This search looks among 14 crystals of space group R3m that contain oxygen for a refractive index of 2.04, within 0.03, calculating one candidate at a time with PBEsol in the unnamed plane-wave code.

The table below lists the minimum direct gap of each candidate, taken from earlier calculations.

| candidate | minimum direct gap (eV) |
|---|---|
| BaSrTi2O6 | 2.1 |
| VGa3O7 | 3.4 |
| KClO3 | 5.0 |
| CsKNb2O6 | 2.6 |
| ScAlSb2O6 | 3.2 |
| Rb2IBrO6 | 3.2 |
| RbKNb2O6 | 2.3 |
| ZrSnO3 | 2.7 |
| RbBrO3 | 3.8 |
| KNbO3 | 3.0 |
| HfPbO3 | 3.0 |
| KNaNb2O6 | 2.2 |
| PbZrO3 | 3.0 |
| CaZnO2 | 1.6 |

Among crystals of space group R3m that contain oxygen, a larger minimum direct gap has mostly gone with a lower refractive index in earlier results. The search uses this as a guide. First, PbZrO3 is calculated, giving 2.45. Since the result is too high, RbBrO3 is chosen for its larger minimum direct gap (3.8 eV). It gives 1.72. Drawing a straight line through the last two results points to a minimum direct gap of about 3.4 eV. VGa3O7, with 3.4 eV, is nearest among those left and gives 2.05. With the target of 2.04 met within the tolerance, this crystal is the one that was looked for.